We sought the biaxial strain in the (001) plane at which GdAl8Fe4 (I4/mmm) had a density of 5.552 g/cm³, within 0.010 g/cm³, and answered the question with PBEsol in the unnamed code. Only the settings -2.4, -1.6, -0.8 and 0 % were open to calculation.

A first run was made at 0 %. It gave 5.348 g/cm³. The current result was too low. As stretching a crystal usually lowers its density, the setting was moved to −1.6 %, where the value came out at 5.487 g/cm³.

By a linear estimate through the last two points, the target lay at about −2.35 %. At −2.4 %, the nearest setting that could be used, the result was 5.558 g/cm³. It fell within the tolerance, so the search stopped at this point.